Our aim is a crystal with a maximum zone-centre phonon frequency without LO shift of 193.96 cm⁻¹, within 7.00 cm⁻¹, among 8 crystals of four elements. We calculate candidates one after the other with PET-OMat-S in UPET. The following table collects the mean nearest-neighbour distance of the candidates from earlier calculations.

| candidate | structure | mean nearest-neighbour distance (Å) |
|---|---|---|
| GaIn2SbAs2 | Imm2 | 2.59 |
| Zr2HfTaSi4 | Pmm2 | 2.68 |
| TiCrSiC | R3m | 2.16 |
| ZnCdSeS | R3m | 2.49 |
| Zn2SnTe2Se | P-3m1 | 2.88 |
| Zn2Hg2SeS3 | P3m1 | 2.44 |
| TiVMnCo | P4mm | 2.51 |
| MnFe3Pd2Pt2 | P4mm | 2.69 |

Earlier results for crystals of four elements show that those with a larger mean nearest-neighbour distance mostly have a lower maximum zone-centre phonon frequency without LO shift, and this guides the choice.

1. We start with Zr2HfTaSi4, which gives 372.00 cm⁻¹.
2. The result is too high, so we move to a crystal with a larger mean nearest-neighbour distance: Zn2SnTe2Se, with 2.88 Å. It gives 146.90 cm⁻¹.
3. The result is too low, so we move to a crystal with a smaller mean nearest-neighbour distance: MnFe3Pd2Pt2, with 2.69 Å. It gives 244.03 cm⁻¹.

This report ends the search with no match. The results and the search rule narrow the mean nearest-neighbour distance of the wanted crystal to a range from 2.69 Å to 2.88 Å. The candidates we have not yet tried all lie outside that range. Of the results we have, Zn2SnTe2Se's 146.90 cm⁻¹ comes closest.